Crystals of three elements: looking for a suitable minimum direct gap

To find a crystal with a minimum direct gap of 1.06 eV (within 0.08 eV) among 14 crystals of three elements, I ran SCAN calculations in VASP 6.6.1, one candidate after another. For the geometries, I used structures that had been relaxed with rev-vdW-DF2 beforehand. The table below lists each candidate together with its mean atomic mass, known beforehand.

| candidate | structure | mean atomic mass (u) |
|---|---|---|
| Sc2Te2Se | R-3m | 84.82 |
| MgSn3O4 | P4mm | 55.55 |
| Bi2Te2Se | R3m | 150.43 |
| GePbO2 | Cmc2_1 | 77.96 |
| SnPS3 | R-3 | 49.17 |
| GeSnO2 | P2_1/m | 55.83 |
| AlB2N3 | R-3c | 15.10 |
| InB7N8 | Cmm2 | 18.91 |
| CrMoO6 | Amm2 | 30.49 |
| SnPbO2 | Imma | 89.48 |
| Zr3Se2S4 | P3m1 | 62.21 |
| W3MoS8 | Imm2 | 75.33 |
| Sn4Se3S | Pm | 92.98 |
| MgGeO2 | P4mm | 32.23 |

Past results for crystals of three elements show the mean atomic mass and minimum direct gap moving in opposite directions for the most part, with a higher mean atomic mass generally meaning a smaller minimum direct gap. That shaped the order of the search. I started with AlB2N3, which came out at 3.35 eV. With the result too high, I turned to Sn4Se3S, which has a higher mean atomic mass (92.98 u), and obtained 0.98 eV. This crystal fits the target, so no further candidates needed checking.